**Search among crystals that contain aluminium for a target effective hole mass**

To identify a crystal with an effective hole mass of 1.68 mₑ (tolerance 0.10 mₑ) among 16 crystals that contain aluminium, candidates were calculated sequentially with r2SCAN in VASP. All calculations used geometries relaxed beforehand with PBEsol.

Values of band gap for each candidate, from earlier calculations, are listed below.

```
candidate      structure  band gap (eV)
LaAlGa2O6             R3          3.752
Al3InAs4              Cc          1.751
Al2GaAsP2          I-4m2          1.845
AlGaIn2Se4            Pm          1.076
AlGaInAs3           Imm2          0.988
AlGa2InO6             R3          3.364
ScAlInN3            Imm2          2.417
Al4AsP3              R3m          1.639
AlGa2Sb2As          P3m1          0.635
AlCuCl4            P-42c          3.117
Sc6AlInN8          P-42m          2.673
GaAlN2              C2/m          2.546
Al4GaP5              R3m          1.843
Al5InAs4P2          Pmm2          1.573
Al3Ga4SbAs6        I-4m2          1.163
MgZn2Al2Si3N8         Pm          2.553
```

Earlier results for crystals that contain aluminium show that those with a larger band gap mostly have a larger effective hole mass. This guides the choice of candidates.

For AlGaIn2Se4, the first candidate, the calculated effective hole mass is 0.34 mₑ. The result falls short of the target. The next candidate has a larger band gap: ScAlInN3 (2.417 eV), which gives 0.55 mₑ. Since the value is below the target, LaAlGa2O6 is chosen next for its larger band gap of 3.752 eV. It yields 1.93 mₑ. Fitting a straight line to the last two points, the target corresponds to a band gap near 3.510 eV. AlGa2InO6, at 3.364 eV, is the nearest candidate left and yields 1.71 mₑ. With this result the target of 1.68 mₑ is met. This is the crystal sought.